Which value of the biaxial strain in the (100) plane gives Al7Cu3Ir2Ru2 (P4mm) the required strain normal to the plane

In this exercise we ask at which biaxial strain in the (100) plane the strain normal to the plane of Al7Cu3Ir2Ru2 (P4mm) reaches 1.067 %, within 0.200 %. We answer it with PBE calculations in VASP. Keep in mind that results can be obtained for -2.4, -1.2, +1.2 and +2.4 % only, so those are the settings we can check.

Run one is at −2.4 % and yields 2.483 %. So far the result is too high. Here it helps that a crystal that is stretched in a plane usually gets thinner across it. Following that, we move to +1.2 %, which gives −0.968 %.

From the last two results, a straight line suggests about −0.9 %. So we try −1.2 %, the nearest available setting. The result is 1.099 %. This meets the target of 1.067 % within the tolerance, which took three runs in all.